For Ni3B (Pnma), we search for the strain along [010] under uniaxial stress that gives a volume per atom of 9.438 Å³, within 0.007 Å³. Each run uses PET-OMat-S in UPET. Only -2.4, -1.2, 0, +1.2 and +2.4 % are available as settings for the runs.

At 0 %, the first calculation yields 9.384 Å³. With the value too low, we turn to +2.4 %, because stretching a crystal usually gives it more volume. This run gives 9.453 Å³. We take +1.2 % next, as the target lies between the values at 0 % and +2.4 %. This run gives 9.418 Å³. The search ends without a match. The neighbouring settings +1.2 % and +2.4 % bracket 9.438 Å³, yet both results miss the tolerance. +2.4 % comes closest at 9.453 Å³, and linear interpolation between the two puts the target at about +1.9 %.

Here are all of these runs in one table, in the order we ran them.

| strain (%) | volume per atom (Å³) |
|---|---|
| 0 | 9.384 |
| 2.4 | 9.453 |
| 1.2 | 9.418 |